Which crystal fits? A target band gap among sheets that contain selenium

We search 11 sheets that contain selenium for a band gap of 0.7 eV, within 0.1 eV. Each candidate needs its own calculation. These use SCAN in GPAW. The table below lists the mean nearest-neighbour distance of each candidate from earlier calculations.

<table>
<tr><th>candidate</th><th>mean nearest-neighbour distance (Å)</th></tr>
<tr><td>HfSe2</td><td>2.664</td></tr>
<tr><td>HgSnSe2</td><td>2.602</td></tr>
<tr><td>InBiSe3</td><td>2.789</td></tr>
<tr><td>SnBiSbSe4</td><td>2.888</td></tr>
<tr><td>InSnBiSe4</td><td>2.846</td></tr>
<tr><td>ZnAl2Se4</td><td>2.390</td></tr>
<tr><td>CdSnSe2</td><td>2.622</td></tr>
<tr><td>GaSe</td><td>2.449</td></tr>
<tr><td>In2SeS</td><td>2.583</td></tr>
<tr><td>ZrSnSe4</td><td>2.688</td></tr>
<tr><td>Ga2SeS</td><td>2.402</td></tr>
</table>

Among sheets that contain selenium, a larger mean nearest-neighbour distance mostly goes with a smaller band gap. This is known from earlier results. It guides the choice of candidates.

1. We start with Ga2SeS. The result is 2.6 eV.
2. The last result is too high. We therefore try InSnBiSe4, whose mean nearest-neighbour distance of 2.846 Å is larger. This gives 0.9 eV.
3. Too high. We move to a larger mean nearest-neighbour distance and choose SnBiSbSe4 (2.888 Å). The result is 0.7 eV.

SnBiSbSe4 gives 0.7 eV, which is within the tolerance. The search is complete after three runs.